Which pressure gives LuNbSe6 (Pm) a lattice parameter a of 5.241 Å? A deviation of up to 0.004 Å is accepted. The lattice parameter a is calculated with PBE+D3(BJ) in VASP 6.6.1. Runs are possible only at 0, 1, 2, 3 and 4 GPa.

The first setting tried is 0 GPa. It yields 5.284 Å. So far the result is too high. We know that pressure usually shortens the lattice parameters. That points to 1 GPa, which gives 5.261 Å. A linear estimate from the last two points gives about 1.9 GPa. We run the closest available setting, 2 GPa, and get 5.240 Å. That is within the tolerance, so no further run is needed. Total: three runs.